The minimum direct gap of ZnAg2SnS4 (I-4) depends on the pressure. We look for the pressure at which it equals 1.04 eV, within 0.01 eV. All runs use r2SCAN in the unnamed code. Runs are possible only at the settings 0, 2, 4 and 8 GPa.

The first run is at 8 GPa. It gives 1.11 eV. The first setting lies at the end of the range. Its value is too high. So the search continues on the one side that is left, with 4 GPa. This gives 1.04 eV. This is within the tolerance. The search ends here.